Using r2SCAN in the unnamed code, the maximum zone-centre phonon frequency without LO shift of 12 crystals that contain nickel is calculated one at a time until one comes to 149 cm⁻¹, within 7 cm⁻¹.

Here is the mean nearest-neighbour distance of each candidate, as known from earlier calculations:

| candidate | structure | mean nearest-neighbour distance (Å) |
|---|---|---|
| AlNiCu2 | F-43m | 2.4737 |
| NiW3 | Cu3Au type | 2.7414 |
| Al3NiPtRh | P4mm | 2.5448 |
| ThNiSn | half-Heusler | 2.8411 |
| CaCoNiGe2 | I-4m2 | 2.4974 |
| NiMoP2 | P6_3/mmc | 2.3354 |
| Co2NiSi6 | P-3m1 | 2.2839 |
| YNi2P2 | I4/mmm | 2.4007 |
| TiNi3 | Cu3Au type | 2.5257 |
| GaNiCu | P3m1 | 2.4653 |
| AlNi | R-3m | 2.4861 |
| NiCuPd4Sn2 | Pmmm | 2.6954 |

What helps here is that, for crystals that contain nickel, earlier results show a larger mean nearest-neighbour distance mostly going with a lower maximum zone-centre phonon frequency without LO shift. I picked candidates on that basis.

1. Starting with Co2NiSi6, the result was 418 cm⁻¹.
2. The result lies above the target. The next candidate was ThNiSn, with a larger mean nearest-neighbour distance of 2.8411 Å, and it gave 153 cm⁻¹.

That matches the target of 149 cm⁻¹ within the tolerance, so this is the crystal I was looking for. It took two runs to find it.